Calculations in VASP with PBE are used here. They should find the biaxial strain in the (001) plane at which Ti3NbO8 (C2/m) reaches a density of 4.48 g/cm³, within 0.01 g/cm³. The choice of settings is fixed. Calculations can be done at -2.4, -1.2, 0, +1.2 and +2.4 %, and at no other values.

We start at 0 %. The result is 4.57 g/cm³. We know that stretching a crystal usually lowers its density. The current value is too high. This points to +2.4 % as the next setting. The result is 4.48 g/cm³. Close enough. The target of 4.48 g/cm³ is reached, and the search ends after two runs.